# Crystals of space group I4/mmm that contain oxygen: identification of a crystal with a target elastic constant C33

This section searches 13 crystals of space group I4/mmm that contain oxygen for an elastic constant C33 of 99 GPa, within 5 GPa. Calculations are done individually with UPET 0.3.1, using PET-OMat-S.

Values of mean nearest-neighbour distance for each candidate, from earlier calculations, are listed below.

```
candidate,mean nearest-neighbour distance (Å)
Ca4P2O,2.536
Fe2NiO3,2.139
Ba2Cu3As2O2,2.383
Ba3Pb2O7,2.325
Bi2TeO2,2.583
CrCd2O4,2.008
La2FeO4,2.147
Ag4WO4,2.127
Ba2Ca3As2O2,2.721
Ba3Sn2O7,2.264
Ca4Bi2O,2.728
Ca4As2O,2.583
Ba2La2CuO6,2.256
```

For crystals of space group I4/mmm that contain oxygen, earlier results indicate that a larger mean nearest-neighbour distance mostly goes with a lower elastic constant C33. The next candidate is chosen on this basis. For Fe2NiO3, the first candidate, the calculated elastic constant C33 is 191 GPa. Above target. Next is Ca4P2O, with a larger mean nearest-neighbour distance (2.536 Å). Result: 120 GPa. A linear estimate from the last two results gives a mean nearest-neighbour distance of roughly 2.653 Å. The closest remaining candidate is Ba2Ca3As2O2 (2.721 Å), with a result of 59 GPa. Below target. Next is Bi2TeO2, with a smaller mean nearest-neighbour distance (2.583 Å). Result: 99 GPa. The crystal therefore matches the target, and no further candidates are needed.